### Finding the strain along the line at right angles to a shortest lattice vector under uniaxial stress at which GaInSe3 (single layer) reached the mean nearest-neighbour distance we wanted

The question was at which strain along the line at right angles to a shortest lattice vector under uniaxial stress the mean nearest-neighbour distance of GaInSe3 (single layer) would reach 2.518 Å, within 0.001 Å, and we answered it with PBE calculations in VASP 6.6.1. Only the settings -2, -1, 0, +1 and +2 % are admissible for the calculations.

We opened with a run at 0 %. It returned 2.524 Å. At this point the value was too high. We knew that stretching a crystal usually moves its atoms apart, so we moved to -2 %, which gave 2.513 Å. The linear estimate from the last two runs put the target at about -1.1 %, so we went to -1 %, the nearest available setting. That gave 2.518 Å. That landed within the tolerance, which ended the search.